Search for the biaxial strain in the (001) plane at which HfPtGe2 (Pmn2_1) reaches a target strain normal to the plane

For HfPtGe2 (Pmn2_1), the biaxial strain in the (001) plane is varied until the strain normal to the plane comes within 0.3 % of -3.6 %, with each setting calculated in UPET 0.3.1 at the PET-OMAD-S level. Only the settings -2, -1, +1 and +2 % are available for runs.

Starting at -2 %, the first result is 2.7 %. The value obtained so far is too high. Since a crystal that is stretched in a plane usually gets thinner across it, the next run is made with -1 %, which gives 1.4 %. From a linear estimate based on the last two results, the target is expected near +2.8 %. The closest setting that can be used is +2 %, where -3.6 % is obtained. With this result inside the tolerance, the search is complete after three runs.

The runs are summarized in the following table in chronological order.

| strain (%) | normal strain (%) |
|---|---|
| -2 | 2.7 |
| -1 | 1.4 |
| 2 | -3.6 |